# Matching a required band gap within a set of crystals of space group C2/m

The aim is to identify, among 13 crystals of space group C2/m, a crystal whose band gap is 0.970 eV to within 0.200 eV. Candidates are calculated one after another with HSE06 using VASP. The table below lists, for each candidate, the mean nearest-neighbour distance obtained in earlier calculations.

| candidate | mean nearest-neighbour distance (Å) |
|---|---|
| YAl2Cu3O6 | 1.8973 |
| SnPb5S6 | 2.9463 |
| BaBiO3 | 2.2456 |
| Ba2TaBiO6 | 2.1670 |
| LaYSi2O7 | 1.7513 |
| Sc2Ge2O7 | 1.8021 |
| HgPb4Te5 | 3.1396 |
| V2Zn2O7 | 1.7490 |
| ZnPb4Te5 | 3.0002 |
| Ca2LaRuO6 | 2.0728 |
| Ca2ScRuO6 | 2.0278 |
| SrCa2Te3 | 3.2111 |
| Cd2HgC3N6 | 1.5205 |

For crystals of space group C2/m, earlier results indicate that mean nearest-neighbour distance and band gap mostly move in opposite directions. Candidates with a larger mean nearest-neighbour distance are therefore expected to have a smaller band gap.

Cd2HgC3N6 is taken first. Its band gap comes out as 2.482 eV. As the result exceeds the target, the next candidate should have a larger mean nearest-neighbour distance. YAl2Cu3O6, with 1.8973 Å, yields 3.418 eV. For YAl2Cu3O6, the value departed from the target against expectation, which indicates that the mean nearest-neighbour distance is not the only relevant factor. To bring the result down, a crystal with a larger mean nearest-neighbour distance is chosen, namely BaBiO3 at 2.2456 Å, and it yields 0.897 eV. With this result the target of 0.970 eV is met within the tolerance, and this crystal is therefore the answer.